# Biaxial strain in the (10-10) plane needed for a given mean nearest-neighbour distance in SiGe (P-6m2)

This entry records a search for the biaxial strain in the (10-10) plane at which SiGe (P-6m2) attains a mean nearest-neighbour distance of 2.370 Å to within 0.002 Å, using PBEsol in GPAW 26.7.0. For this question the available runs cover -1.5, -0.75, 0, +0.75 and +1.5 % only.

At +0.75 %, the starting point, the calculation yields 2.399 Å.

Given that stretching a crystal usually moves its atoms apart, a result that is too high calls for a move toward -0.75 %. The run there gives 2.380 Å.

By a linear estimate from the last two runs, the target should lie near -1.54 %. Using the closest available setting, -1.5 %, gives 2.369 Å.

The result lies within the allowed deviation from the target, so the search ends after three runs.